At which pressure does the Young's modulus of KBr (rock salt) come to 27.1 GPa, within 0.5 GPa? This is answered with calculations in VASP, using PBEsol. The only settings that can be computed are 0, 1.5, 3 and 6 GPa.

The first run is at 0 GPa. It gives 20.9 GPa. The first run was made at a setting at one end of the range, and its value was too low, so only settings on one side remain. The next run therefore uses 1.5 GPa, which gives 24.6 GPa.

A straight line through the two latest runs suggests about 2.5 GPa. The run is made at 3 GPa, the closest available setting. It gives 27.4 GPa. The target of 27.1 GPa is met at 3 GPa, with 27.4 GPa.